**Tuning RbKAu2O4 (Amm2) to a wanted mean nearest-neighbour distance by varying the biaxial strain in the (001) plane**

We want the biaxial strain in the (001) plane at which RbKAu2O4 (Amm2) has a mean nearest-neighbour distance of 2.180 Å, give or take 0.001 Å. The runs below use PET-MAD-S 1.6+D3(BJ) in UPET 0.3.1. The settings available are -3, -2, -1 and 0 %. No other values can be run.

A first calculation at 0 % comes out at 2.187 Å.

At this point the result is too high. The physics helps here: stretching a crystal usually moves its atoms apart. So -2 % is the sensible next step, and it returns 2.180 Å. The result is within the tolerance around the target, which ends the search after two runs.